The task here is to find the biaxial strain in the (001) plane at which the in-plane stress of SrFeNO2 (P4/mmm) comes to -2.3 GPa, within 0.4 GPa. We answer it by calculation with SevenNet-0 in SevenNet 0.13.0. We are restricted to the settings -2, -1, +1 and +2 %, since these are the only ones for which calculations can be run.

At +2 %, the starting point, the result is 4.2 GPa. The value so far is too high. Since more stretching needs more tensile stress, the next setting lies on the side that corrects this, and it is +1 %. It gives 2.0 GPa.

A linear estimate from the last two runs places the target near -1.0 %. We take the nearest available setting, -1 %, and obtain -2.0 GPa. This is close enough to the target, and no further run is needed.